The task is to find the pressure at which ZrMoS4 (Cmmm) has a lattice parameter a of 8.410 Å. A result within 0.003 Å counts. We use PBEsol in VASP 6.6.1. Runs are possible at 0, 1, 2 and 3 GPa, and at no other setting.

Run one, at 1 GPa, gives 8.452 Å.

So far the value is too high. Since pressure usually shortens the lattice parameters, the search moves to 2 GPa. That run gives 8.431 Å.

Draw a straight line through the last two runs. It reaches the target at about 3.0 GPa. The nearest available setting is 3 GPa. It gives 8.412 Å.

The result lies within the tolerance. The search is over after three runs.

Below, each run appears once, in the order in which it was made.

```
pressure (GPa)  a (Å)
1               8.452
2               8.431
3               8.412
```